We calculate the maximum atomic spin moment of 9 crystals of space group R3m that contain palladium one by one with PBEsol in Quantum ESPRESSO 7.5 until one reaches 2.7 μB within 0.1 μB.

The candidates and their densities of states near the Fermi level, known from earlier calculations, appear in the table.

| candidate | DOS within 0.2 eV of the Fermi level (states/eV per atom) |
|---|---|
| Mn2NiPdSb2 | 0.27 |
| CoNi2Pd | 1.26 |
| Ni2PdPt | 1.52 |
| Co2NiPd2 | 1.16 |
| MnNi2Pd | 1.74 |
| FeCo2Pd2 | 0.96 |
| Mn2CdPdSb2 | 0.50 |
| FeNi2Pd | 1.21 |
| FeNiPdPt | 0.97 |

The search relies on earlier results for crystals of space group R3m that contain palladium, in which a higher density of states near the Fermi level mostly comes with a smaller maximum atomic spin moment.

The search begins with CoNi2Pd. Its maximum atomic spin moment is 1.9 μB.

The last value lies below the target, so the next candidate needs a lower density of states near the Fermi level. We choose FeCo2Pd2 (0.96 states/eV per atom), which gives 2.8 μB.

This crystal meets the criterion, and the search closes.